**Searching crystals that contain lithium for a given Young's modulus**

I wanted to find, among 13 crystals that contain lithium, one with a Young's modulus of 70 GPa give or take 5 GPa. Each candidate was calculated in turn with SevenNet-0 in SevenNet. The table below lists the volume per atom of every candidate, as known from earlier calculations.

```
candidate            volume per atom (Å³)
LiSc2Co (Heusler)                   16.89
Li2CoGeO4 (P2/m)                     9.22
LiCoIrSi (P3m1)                     11.56
LiY3Zn2Pd2 (R-3m)                   22.38
LiHfFeO4 (I-4m2)                    11.70
Li2MgAg (Pmmm)                      18.15
Ba2Ca2Li3MgZn4 (Pm)                 26.38
Li2Ga2SO3 (Pc)                      13.21
Li4Ag4S3O (Imm2)                    20.66
Li7InO4 (C2/m)                      12.94
Li2NbOsO6 (R-3)                     10.80
Li3AlGa2S5O (Cm)                    15.87
Li2VGaO4 (P2/m)                      9.40
```

Among crystals that contain lithium, a larger volume per atom has mostly gone with a lower Young's modulus in earlier results. I relied on that when picking candidates.

I started with Li2CoGeO4, which gives 110 GPa. This is too high, so a crystal with a larger volume per atom is next: Li2Ga2SO3, with 13.21 Å³. It gives 77 GPa. Since the value is too high, the next choice is Li3AlGa2S5O, whose volume per atom is larger at 15.87 Å³. The result is 71 GPa. So this is the crystal I was looking for.